Which of 10 films that contain oxygen has an electron affinity of 3.444 eV, within 0.100 eV? The electron affinity is calculated with PBE in GPAW, one candidate at a time.

Here are the mean nearest-neighbour distances of all candidates, taken from earlier calculations.

```json
[
  {"candidate": "YBiO3(11-20)", "crystal structure": "P3m1", "film": "7.5 Å", "mean nearest-neighbour distance (Å)": 2.155},
  {"candidate": "Al2CuAgO4(11-20)", "crystal structure": "P-6m2", "film": "5.8 Å", "mean nearest-neighbour distance (Å)": 1.856},
  {"candidate": "LaTi2TaO8(100)", "crystal structure": "I-4m2", "film": "10.6 Å", "mean nearest-neighbour distance (Å)": 1.879},
  {"candidate": "Y2O3(0001)", "crystal structure": "R-3c", "film": "10.1 Å", "mean nearest-neighbour distance (Å)": 2.170},
  {"candidate": "GeO2(0001)", "crystal structure": "P3_121", "film": "9.6 Å", "mean nearest-neighbour distance (Å)": 1.770},
  {"candidate": "LuYO3(11-20)", "crystal structure": "P3m1", "film": "3.6 Å", "mean nearest-neighbour distance (Å)": 2.095},
  {"candidate": "TaNO(001)", "crystal structure": "P2_1/c", "film": "7.7 Å", "mean nearest-neighbour distance (Å)": 1.957},
  {"candidate": "TiSiO4(010)", "crystal structure": "Cmmm", "film": "6.4 Å", "mean nearest-neighbour distance (Å)": 1.803},
  {"candidate": "ZnO(10-10)", "crystal structure": "wurtzite", "film": "8.5 Å", "mean nearest-neighbour distance (Å)": 1.925},
  {"candidate": "ZrTiPb2O6(010)", "crystal structure": "Amm2", "film": "4.0 Å", "mean nearest-neighbour distance (Å)": 1.983}
]
```

The choice is guided by a trend seen earlier for films that contain oxygen. Those with a larger mean nearest-neighbour distance mostly show a smaller electron affinity.

The first candidate is TaNO(001), with an electron affinity of 4.918 eV.

The result is too high. We move to a crystal with a larger mean nearest-neighbour distance, LuYO3(11-20) (2.095 Å), which gives 2.008 eV.

From the last two results, a straight line meets the target at a mean nearest-neighbour distance of roughly 2.027 Å. Among those left, ZrTiPb2O6(010) is nearest with 1.983 Å, and its result is 3.439 eV.

This crystal is the one that was looked for, so the search stops here.